**Solution: choosing the isotropic strain that gives La (P6_3/mmc) its wanted volume per atom**

For La (P6_3/mmc), find the isotropic strain at which the volume per atom comes to 38.3 Å³ within 0.1 Å³. Each run is a calculation with r2SCAN in the unnamed code. Runs can be done only at -0.59, 0, +0.81, +1.16 and +1.24 %.

A first calculation at -0.59 % yields 36.7 Å³. Next step: 0 %, chosen because the value is too low and a stretched lattice has more volume per atom. This run gives 37.3 Å³.

Right direction, too short a step: +0.81 % is tried next and gives 38.3 Å³. The search therefore ends here, after three runs, with a result close enough to 38.3 Å³.